We are looking for a crystal among 10 films that contain antimony whose ionisation energy is 4.903 eV, give or take 0.020 eV. Each candidate is calculated separately with PBE+D3(BJ) in VASP 6.6.1. Structure relaxation was done beforehand, using PBE.

The table below lists the band gap of each candidate, taken from earlier calculations.

| candidate | crystal structure | film | band gap (eV) |
|---|---|---|---|
| CdSb(001) | Pbca | 13.1 Å | 0.44 |
| Ga3SbAs2(010) | Imm2 | 18.8 Å | 0.34 |
| AlGa2Sb2As(010) | Imm2 | 4.3 Å | 1.06 |
| AlInSbP(11-20) | P3m1 | 8.5 Å | 0.94 |
| GaInSb2(11-20) | R3m | 11.4 Å | 0.46 |
| Ca2Zn3SnSb4(10-11) | – | 14 Å, Sn at the surface | 0.35 |
| Ga3Sb2As(010) | Imm2 | 12.9 Å | 0.32 |
| AlIn2SbAs2(11-20) | P3m1 | 8.7 Å | 0.97 |
| Ga2SbAs(11-20) | R3m | 8.5 Å | 0.76 |
| Al2InSbP2(010) | – | 12 Å, Sb at the surface | 0.31 |

Earlier results for films that contain antimony show that those with a larger band gap mostly have a higher ionisation energy. We use this to guide the choice.

Our first candidate, Al2InSbP2(010), gives an ionisation energy of 4.436 eV. Too low. We pick Ga2SbAs(11-20), whose band gap is larger at 0.76 eV, and obtain 4.723 eV. The last two results give a linear estimate of about 1.04 eV for the band gap. Of the crystals still left, AlGa2Sb2As(010) is closest at 1.06 eV. Its result is 4.910 eV. This crystal meets the target of 4.903 eV within the tolerance, so we stop after three runs.